Among 9 crystals of space group I4/mmm, one with a density of 6.6 g/cm³ (tolerance 0.2 g/cm³) is sought. Each candidate is calculated in turn with PBE+D3 in CP2K 2026.2.

Known mean atomic mass of each candidate:

| candidate | mean atomic mass (u) |
|---|---|
| Ca5Te4O | 73 |
| Sr4P2O | 61 |
| Bi2TeO2 | 116 |
| BaCu2S2 | 66 |
| Ca5S4O | 34 |
| GaIn2 | 100 |
| Sn | 119 |
| Bi4P | 173 |
| Ca5Se4O | 53 |

In earlier results for crystals of space group I4/mmm, mean atomic masses and densities mostly rise together, a higher mean atomic mass going with a higher density. This guides the choice.

1. The first candidate is Bi2TeO2, with a density of 9.2 g/cm³.
2. To come down, the search turns to a lower mean atomic mass: Ca5Te4O (mean atomic mass 73 u) yields 4.2 g/cm³.
3. Linear estimate from the last two results: mean atomic mass about 94 u. Closest remaining: GaIn2 at 100 u, result 6.9 g/cm³.

After three runs, the search ends without a match for 6.6 g/cm³. By the results and the guiding rule, the mean atomic mass should fall between 73 u and 100 u. No untried candidate has a mean atomic mass there. The nearest result was that of GaIn2, at 6.9 g/cm³.